At what biaxial strain in the (0001) plane does SiPbP2 (P3m1) have a density of 5.01 g/cm³, to within 0.01 g/cm³? I find out with calculations in VASP, using PBE+D3(BJ). I can only run calculations at the following settings: -1.5, -1, -0.5 and 0 %.

A first calculation at 0 % yields 4.87 g/cm³. With the value too low at this point, I use the fact that stretching a crystal usually lowers its density. Accordingly I run −1 % next, which gives 4.96 g/cm³. From the last two runs, a straight line points to about −1.56 %. At −1.5 %, the nearest available setting, the result is 5.00 g/cm³. With this value inside the tolerance, the search is complete after three runs.